# Setting the volume per atom of Au3F8 (P2_1/c) by adjustment of the biaxial strain in the (100) plane

We seek the biaxial strain in the (100) plane at which Au3F8 (P2_1/c) attains a volume per atom of 15.782 Å³, within 0.030 Å³, using PBE+D3(BJ) calculations in VASP. Calculations are, however, available only at -1.5, 0, +1.5 and +3 %, so the answer must be drawn from these settings alone.

We begin at 0 %, which gives 15.313 Å³. It is known that stretching a crystal usually gives it more volume. As the result obtained so far is too low, the search moves accordingly to +1.5 %, where the value is 15.555 Å³. Taking the last two results to lie on a straight line gives an estimate of about +2.9 %, and the run is made at the nearest available setting, +3 %. It gives 15.796 Å³. The result lies within the tolerance, so no further runs are needed.